Which of 12 point defects in crystals that contain arsenic has a change in volume per atom of 7.987 %, within 0.080 %? We calculate the change in volume per atom with PET-OMat-S in UPET, one candidate at a time. Earlier calculations give the distance to the site's neighbours of each candidate. Here they are.

| candidate | crystal structure | defect | mean distance to neighbours (Å) |
|---|---|---|---|
| TiAs | NiAs type | Cr-doped, −0.8% biaxial strain in the (0001) plane, cell of 36 atoms | 2.5605 |
| Li2Fe2AsP | P4mm | 12.5% Mg | 2.7787 |
| Ta2AsP | Imm2 | 5.56% Hf | 2.6202 |
| Fe2PbAs2H2O10 | C2/m | 25% Pt | 2.0296 |
| TiNi3As4 | P-3m1 | Hf-doped, cell of 32 atoms | 2.7188 |
| Ga2InSbAs2 | Imm2 | 25% Si, −1% biaxial strain in the (001) plane | 2.4781 |
| Mg3SbAs | Pm | Sn-doped, cell of 30 atoms | 2.8825 |
| Al3GaAs2P2 | Cm | Cd-doped, cell of 32 atoms | 2.5766 |
| Al4AsP3 | I-42m | Sn-doped, −0.5% biaxial strain in the (001) plane, cell of 32 atoms | 2.6207 |
| GaInAs2 | P-4m2 | Si-doped, cell of 32 atoms | 2.4387 |
| Cu2As2O7 | C2 | 16.7% Ag | 2.1699 |
| BaPd2As2 | I4/mmm | Cs-doped, cell of 25 atoms | 3.7525 |

Earlier results for point defects in crystals that contain arsenic link the two properties: a larger distance to the site's neighbours mostly comes with a larger change in volume per atom. This holds for point defects in crystals that contain arsenic, and we use it to guide the choice.

We start with Si-doped GaInAs2. The result is -0.126 %.

Too low. The next candidate should have a larger distance to the site's neighbours. We choose Cs-doped BaPd2As2, whose distance to the site's neighbours is 3.7525 Å, and get 8.004 %.

The search is over after two runs: this crystal is the one we were looking for.